### Locating a chosen maximum zone-centre phonon frequency without LO shift among crystals of space group P2/m

Which of 11 crystals of space group P2/m has a maximum zone-centre phonon frequency without LO shift of 314.19 cm⁻¹, within 6.00 cm⁻¹? To find out, the maximum zone-centre phonon frequency without LO shift is calculated with rVV10 in the unnamed code for one candidate at a time.

For every candidate the mean atomic mass is known in advance. The values are given below.

<table>
<tr><th>candidate</th><th>mean atomic mass (u)</th></tr>
<tr><td>SiSeS</td><td>46</td></tr>
<tr><td>IrOsTe4</td><td>149</td></tr>
<tr><td>HfPtSe4</td><td>115</td></tr>
<tr><td>PtWTe4</td><td>148</td></tr>
<tr><td>ZrPtS4</td><td>69</td></tr>
<tr><td>MoSnS4</td><td>57</td></tr>
<tr><td>HfSnS4</td><td>71</td></tr>
<tr><td>IrOsS4</td><td>85</td></tr>
<tr><td>PtSnS4</td><td>74</td></tr>
<tr><td>HfPdS4</td><td>69</td></tr>
<tr><td>ZrSeS</td><td>67</td></tr>
</table>

Within crystals of space group P2/m, earlier results show the maximum zone-centre phonon frequency without LO shift mostly falling as the mean atomic mass rises, so that a higher mean atomic mass points to a lower maximum zone-centre phonon frequency without LO shift. This guides the selection. For HfPdS4, the first candidate, the calculation gives 327.41 cm⁻¹. Above the target as it is, this result calls for a crystal with a higher mean atomic mass. The choice falls on HfSnS4, with 71 u, which gives 313.78 cm⁻¹. Here the target of 314.19 cm⁻¹ is met, and the crystal in question has been found after two runs.